Our goal: tune the strain along [001] under uniaxial stress until the minimum direct gap of ZnCdSnO4 (Pmma) comes to 0.46 eV, to within 0.01 eV. Each run is a PBEsol calculation done in GPAW. The list of possible settings is short: -1.5, 0, +1.5 and +3 %. Nothing outside that list can be run.

At 0 %, our first calculation comes out at 0.60 eV. That is too high, and from one run we can't tell which way to go. So we try +3 % as well, which gives 0.46 eV. This result is close enough to the target of 0.46 eV, which ends the search.